## Band gap of BN (P6_3/mmc) as a function of pressure

For BN (P6_3/mmc), we look for the pressure that gives a band gap of 4.73 eV within 0.03 eV. The band gap is calculated with G0W0@PBE, using VASP. The structures used here are not relaxed with the same method. They were relaxed earlier with rev-vdW-DF2. For this question, the set of allowed settings is fixed: 0, 1.5, 3 and 4.5 GPa.

We start at 0 GPa. The result is 5.08 eV. The result of the first run, made at the edge of the range of settings, was above the target. This leaves settings on one side only. Of these, 1.5 GPa is run next, with the result 4.80 eV. The direction was right, but the step was too small. A run at 3 GPa, further in the same direction, gives 4.71 eV. The result meets the target of 4.73 eV within the tolerance. The search stops here.